We're looking among 12 crystals of space group P-3m1 that contain platinum for one with an elastic constant C11 of 213.57 GPa, to within 9.00 GPa. We work through them one by one, using EAM in LAMMPS 22 Jul 2025.

For each candidate, the volume per atom is already known from earlier calculations, as shown in the table.

```
candidate,volume per atom (Å³)
Fe2Co3Pt,11.42
Ag5Pt,16.40
Cu5Pt,12.18
Fe3Co2Pt,11.47
Al2CuPt,16.70
Co2Ni9Pt,11.07
Fe8Ni3Pt,11.67
Cu9Au2Pt,12.62
AlCu2Pt,13.21
FePt5,14.31
Co3Pt2,12.90
Fe2Ni9Pt,11.07
```

Looking at earlier results for crystals of space group P-3m1 that contain platinum, we see that a larger volume per atom usually comes with a lower elastic constant C11. That tells us where to look.

Our first calculation is for Fe2Ni9Pt, and it gives 312.57 GPa. Since the result is above the target, we pick AlCu2Pt with its larger volume per atom of 13.21 Å³. That gives 166.39 GPa. A straight line through the last two results puts the target at a volume per atom of about 12.52 Å³. The closest remaining candidate is Cu9Au2Pt, at 12.62 Å³, and it gives 163.04 GPa. So Cu9Au2Pt took us further from the target, even though volume per atom said otherwise. Volume per atom is only a rough guide, and the search continues. Since the result is below the target, we pick Fe8Ni3Pt with its smaller volume per atom of 11.67 Å³. That gives 237.86 GPa. Fitting a straight line through the last two results, we'd want a volume per atom of roughly 11.98 Å³. Cu5Pt comes closest among the rest at 12.18 Å³. It gives 210.25 GPa. This one meets the target of 213.57 GPa within the tolerance, which makes it the crystal we were after.